For SiGeO4 (Cmmm), the volume per atom should reach 8.71 Å³, within 0.02 Å³. The strain along [100] under uniaxial stress needed is found with SevenNet-l3i5 in SevenNet. Calculations are available only at -2.4, -1.2, 0, +1.2 and +2.4 %.

The first run, at +1.2 %, gives 8.87 Å³. So far the result is too high, and stretching a crystal usually gives it more volume. The search therefore continues with -1.2 %, giving 8.71 Å³. That lies close enough to the target of 8.71 Å³, and the search stops here.